The question addressed here is which of 11 crystals that contain arsenic has a density of 5.6 g/cm³, within 0.1 g/cm³. The density is calculated with r2SCAN in VASP 6.6.1 for one candidate at a time.

Already known for each candidate is the mean atomic mass, which the following table lists.

| candidate | structure | mean atomic mass (u) |
|---|---|---|
| Ga2CdSiAs4 | I-42m | 72 |
| Zn2Sn2SbAs3 | C2 | 89 |
| In5Sb4As | R3m | 114 |
| Al3As2P | I-4m2 | 44 |
| Al5Ga3Sb3As5 | Cm | 68 |
| Ca8BiAs3O2 | Amm2 | 56 |
| Ga5As4P | Cm | 68 |
| In4AsP3 | Pm | 78 |
| In8Sb3As2P3 | Pm | 95 |
| NaAsSe2 | R-3m | 64 |
| CsCo2As2 | I4/mmm | 80 |

Among crystals that contain arsenic, a higher mean atomic mass has mostly gone together with a higher density in earlier results, which provides a guide for the search.

Starting with Al3As2P, the calculation gives a density of 3.3 g/cm³.

The result is too low, so a candidate with a higher mean atomic mass is needed, and In8Sb3As2P3, at 95 u, gives 5.3 g/cm³.

The result lies below the target, so the next candidate should have a higher mean atomic mass. This is In5Sb4As, whose mean atomic mass is 114 u, and it yields 5.6 g/cm³.

This crystal is therefore the one that was sought, and the search ends here.